Calculations with PBEsol in VASP 6.6.1, done one candidate at a time, were used to find which of 15 films that contain scandium has a density of states near the Fermi level of 1.02 states/eV per atom, within 0.05 states/eV per atom. The mean nearest-neighbour distance of each candidate is known from earlier calculations:

| candidate | crystal structure | film | mean nearest-neighbour distance (Å) |
|---|---|---|---|
| Li3Sc2(11-20) | – | 8 Å, Sc at the surface | 2.981 |
| ScCu2IN2(11-20) | P-6m2 | 9.7 Å | 2.086 |
| MgSc2Ga2(100) | P4/mbm | 10.8 Å | 2.724 |
| ScB2(11-20) | P6/mmm | 7.8 Å | 1.960 |
| Mg2Sc9In(111) | – | 8 Å, Mg at the surface | 3.128 |
| Sc2Al(10-10) | P6_3/mmc | 12.6 Å | 2.852 |
| LaScGe(100) | I4/mmm | 4.3 Å | 2.809 |
| Sc3Zr2B10(11-20) | – | 8 Å, Zr at the surface | 1.982 |
| Sc2InNiCu(100) | – | 7 Å, Cu at the surface | 2.554 |
| ScIn2Se3(001) | – | 8 Å, In at the surface | 2.734 |
| Sc9InCd2(111) | – | 8 Å, Cd at the surface | 3.087 |
| Sc2Ni2Sn(100) | P4/mbm | 10.5 Å | 2.559 |
| ScAgGe(10-10) | P-62m | 15.7 Å | 2.670 |
| ScSn2S3(001) | – | 8 Å, Sn at the surface | 2.642 |
| ScIn3(111) | – | 13 Å, In at the surface | 3.072 |

The choice is guided by earlier results for films that contain scandium, where a larger mean nearest-neighbour distance mostly came with a higher density of states near the Fermi level. First candidate: ScIn2Se3(001), with a density of states near the Fermi level of 0.79 states/eV per atom. Since the value is too low, a larger mean nearest-neighbour distance is needed. Sc2Al(10-10), with 2.852 Å, gives 1.05 states/eV per atom. This crystal meets the target within the tolerance. Total: two runs.